Looking through crystals of space group Cm for a given formation energy

The question is which of 11 crystals of space group Cm has a formation energy of -0.736 eV/atom, within 0.100 eV/atom. We calculate the formation energy with vdW-DF-C09 in SIESTA 5.4.2, one candidate at a time.

From earlier calculations, we already know the mean nearest-neighbour distance of each candidate:

\begin{tabular}{lr}
\hline
candidate & mean nearest-neighbour distance (Å) \\
\hline
Mg2SeS & 2.51 \\
Mg4Zn2Te3S3 & 2.47 \\
MgZnCd2Se4 & 2.54 \\
GaSb3Te2S4 & 2.64 \\
ZrWN & 2.12 \\
TiWN & 2.07 \\
SbAsTe2S & 2.72 \\
Sb4Te5Se & 2.89 \\
Mg2Zn4Te3S3 & 2.44 \\
Ba2SrTi3O9 & 2.08 \\
V3MoO8 & 1.82 \\
\hline
\end{tabular}

For crystals of space group Cm, the mean nearest-neighbour distance and the formation energy have mostly risen together in earlier results: a larger mean nearest-neighbour distance, a higher formation energy. That tells us where to look next.

Let's begin with Sb4Te5Se. Its formation energy is -0.115 eV/atom. Too high. We go to a smaller mean nearest-neighbour distance and take GaSb3Te2S4, whose mean nearest-neighbour distance is 2.64 Å. That gives -0.421 eV/atom. A linear estimate from the last two results points to a mean nearest-neighbour distance of roughly 2.38 Å. So we take Mg2Zn4Te3S3, whose mean nearest-neighbour distance is 2.44 Å, and get -0.760 eV/atom. That is within the tolerance, so this crystal is the one we were looking for, found after three runs.